### Picking one of the crystals that contain silicon by its minimum direct gap

The goal is a minimum direct gap of 3.5 eV, within 0.1 eV. The candidates are 10 crystals that contain silicon. We calculate them one after the other with PBE, using Quantum ESPRESSO. The table below shows the mean nearest-neighbour distance for each candidate. These values come from earlier calculations.

```
candidate  structure  mean nearest-neighbour distance (Å)
SiSn        P6_3/mmc                                2.492
Si3C              R3                                1.943
Si5Ge           P3m1                                2.374
LuYSi2O7        C2/m                                1.746
TiSiO4         F-43m                                1.662
Hf3Si3N8          Pm                                1.833
ZnSiN2        Pna2_1                                1.827
SiGe            Pmma                                2.404
MgSiP2        Pna2_1                                2.327
Na4SiGeO6         Cm                                1.899
```

Among crystals that contain silicon, the minimum direct gap is mostly smaller where the mean nearest-neighbour distance is larger. This is known from earlier results. We choose candidates with it in mind.

1. We start with MgSiP2. Its minimum direct gap comes out as 1.9 eV.
2. Too low. We move to a smaller mean nearest-neighbour distance and choose Si3C, whose mean nearest-neighbour distance is 1.943 Å. The result is 0.8 eV.
3. The result for Si3C moved away from the target. This goes against the rule of thumb. So the mean nearest-neighbour distance is not all that counts. We continue the search. Since the result lies below the target, the next candidate has a smaller mean nearest-neighbour distance. It is TiSiO4, at 1.662 Å, and it gives 4.2 eV.
4. We draw a straight line through the last two results. It points to a mean nearest-neighbour distance of about 1.720 Å. The closest remaining crystal is LuYSi2O7 (1.746 Å). Its result is 4.9 eV.
5. With LuYSi2O7, we are further from the target than before. The rule of thumb is not exact, and the mean nearest-neighbour distance is not the whole story. We continue. Since the value exceeds the target, Na4SiGeO6 comes next, with a larger mean nearest-neighbour distance of 1.899 Å. It gives 3.5 eV.

So this crystal is the one we wanted. We stop.